The question is this. At which biaxial strain in the (001) plane does the volume per atom of BaSrRu2O6 (I-42m) reach 13.24 Å³, within 0.02 Å³? Calculations with SevenNet-0 in SevenNet 0.13.0 will answer it. Calculations are available only at the following settings: -2, -1, 0, +1 and +2 %.

A first calculation at 0 % yields 13.03 Å³. The current value is too low. We recall that stretching a crystal usually gives it more volume. This points to +2 % as the next setting, and the calculation gives 13.24 Å³. The target of 13.24 Å³ is thus met. The search required two runs.